Finding a given minimum direct gap among crystals of two elements

The target is a minimum direct gap of 4.3 eV, within 0.1 eV, among 12 crystals of two elements. Each candidate's minimum direct gap is calculated in turn with LDA in GPAW with local orbitals. The crystal structures had been relaxed with rev-vdW-DF2 before these calculations.

For every candidate, the mean atomic mass is known in advance:

```
candidate          mean atomic mass (u)
GeS (Pnma)                        52.34
SnBr2 (CdI2 type)                 92.84
WTe2 (R3m)                       146.35
SeBr (Aea2)                       79.44
BN (P-6m2)                        12.41
GaN (P6_3/mmc)                    41.87
AlN (P6_3/mmc)                    20.49
SnI2 (Pnma)                      124.17
SnSe (Cmcm)                       98.84
SiC (P-6m2)                       20.05
GeSe2 (I-42d)                     76.86
GeF2 (Pnma)                       36.88
```

Earlier results for crystals of two elements point to a rule that holds for most of them: a higher mean atomic mass goes with a smaller minimum direct gap. The candidates were picked on that basis.

For WTe2, the first candidate, the result is 1.1 eV. The value is too low, so a lower mean atomic mass is needed. GeF2, at 36.88 u, gives 4.3 eV. That meets the target of 4.3 eV, and the search stops after two runs.